I have 11 crystals that contain nitrogen to choose from and want one with a longitudinal speed of sound of 7.4 km/s, within 0.1 km/s. The longitudinal speed of sound is calculated with PET-OMat-S in UPET 0.3.1, candidate by candidate.

For every candidate I already know the mean atomic mass, as the following table shows.

| candidate | mean atomic mass (u) |
|---|---|
| TiTa5C3N3 (Imm2) | 85.89 |
| Ta2Nb3N5 (R-3m) | 71.07 |
| Ta2V3CN4 (Amm2) | 58.28 |
| ZrHf2WN4 (Cmmm) | 86.01 |
| Zr7HfN8 (P2/m) | 58.07 |
| HfTiCN (Pm) | 63.09 |
| ZrNbCN (I4_1md) | 52.54 |
| AlGaIn3N5 (R3m) | 51.12 |
| In5As2N3 (I-4m2) | 76.60 |
| HfTi2N3 (C2/c) | 52.71 |
| NbN (rock salt) | 53.46 |

Earlier results on crystals that contain nitrogen link a higher mean atomic mass to a lower longitudinal speed of sound in most cases, and I rely on that when picking candidates.

First I calculate ZrNbCN, which gives 8.0 km/s.

To bring the value down, I go to a crystal with a higher mean atomic mass: Ta2V3CN4 (58.28 u). It gives 8.0 km/s.

Since the value is too high, I choose a crystal with a higher mean atomic mass, namely HfTiCN at 63.09 u. Its result is 7.0 km/s.

After three runs, I end the search here. Going by the results so far and the rule I used to choose candidates, the crystal I am looking for should have a mean atomic mass between 58.28 u and 63.09 u. None of the crystals I have not yet tried falls in that range. The closest I came was HfTiCN, with 7.0 km/s.